**Tuning the density of states near the Fermi level of Pd (fcc) by biaxial strain in the (001) plane**

Aim: the biaxial strain in the (001) plane that brings the density of states near the Fermi level of Pd (fcc) to 2.14 states/eV per atom, within 0.01 states/eV per atom. Method: AM05 in Elk 10.4.9. The crystal structures were relaxed beforehand with r2SCAN. The set of settings I can compute is fixed to -3, -2, -1 and 0 %, and no other setting can be checked.

Run 1 is at 0 %. It gives 2.19 states/eV per atom. Because the starting setting was already at the edge of the range and its result was too high, the search can only move in one direction. I take -2 % and obtain 2.13 states/eV per atom. The result lies within the tolerance. I end the search after two runs. Interpolating the results, exactly 2.14 states/eV per atom corresponds to about -1.67 %.